Among 10 crystals of three elements, we look for a shear modulus of 109 GPa, within 4 GPa. Calculations with MACE-MPA-0 in MACE handle one candidate at a time.

Earlier calculations already give the mean nearest-neighbour distance of each candidate. The table below lists them.

| candidate | mean nearest-neighbour distance (Å) |
|---|---|
| Mo2AsN (Pmm2) | 2.3337 |
| Hf2WC3 (I4/mmm) | 2.2396 |
| MgTiO3 (R3c) | 1.9003 |
| LaTlTe2 (R-3m) | 3.3248 |
| VBO3 (R-3c) | 1.5226 |
| Ta3NbP4 (C2) | 2.5050 |
| TiTa2Ru3 (P-3m1) | 2.6955 |
| EuGd2O3 (Imm2) | 2.3043 |
| LaYTe3 (P3m1) | 3.1553 |
| Li2TiO3 (Immm) | 1.9968 |

Earlier results for crystals of three elements show a pattern. Those with a larger mean nearest-neighbour distance mostly have a lower shear modulus. That helps steer the search.

1. Starting with LaYTe3, we get 10 GPa.
2. This is below the target. A candidate with a smaller mean nearest-neighbour distance should help, and Hf2WC3 has one, at 2.2396 Å. Its result is 209 GPa.
3. A straight line through the last two results puts the target at a mean nearest-neighbour distance of about 2.6998 Å. Of the candidates left, TiTa2Ru3 comes nearest, at 2.6955 Å. It gives 27 GPa.
4. Following a straight line through the last two points leads to a mean nearest-neighbour distance of about 2.4901 Å. Among the remaining crystals, Ta3NbP4 is closest, at 2.5050 Å. It yields 127 GPa.

What the search needed was a crystal with a mean nearest-neighbour distance between 2.5050 Å and 2.6955 Å. Both the results so far and the rule guiding the search point to that range. Among the candidates not yet tried, none lies inside it. Ta3NbP4 came nearest, with 127 GPa.